Tuning the maximum zone-centre phonon frequency without LO shift of C (single layer) by strain along the line at right angles to a shortest lattice vector under uniaxial stress

The task is to find the strain along the line at right angles to a shortest lattice vector under uniaxial stress at which C (single layer) has a maximum zone-centre phonon frequency without LO shift of 1592.46 cm⁻¹, to within 6.00 cm⁻¹. The calculations use PBEsol in VASP. The calculations can be set up for the following settings and no others: -2, -1, 0, +1 and +2 %.

Starting at 0 % gives 1579.51 cm⁻¹. Too low, but a single point does not tell the direction. The second run, at +2 %, gives 1542.80 cm⁻¹.

Fitting a straight line to the last two results puts the target near -0.7 %. The run at -1 %, the nearest setting, gives 1609.64 cm⁻¹. No available setting meets the target of 1592.46 cm⁻¹. It lies between the results for the neighbouring settings -1 % and 0 %, but both miss the tolerance. The best of the two is 0 %, which gives 1579.51 cm⁻¹. Linear interpolation places the target near -0.4 %.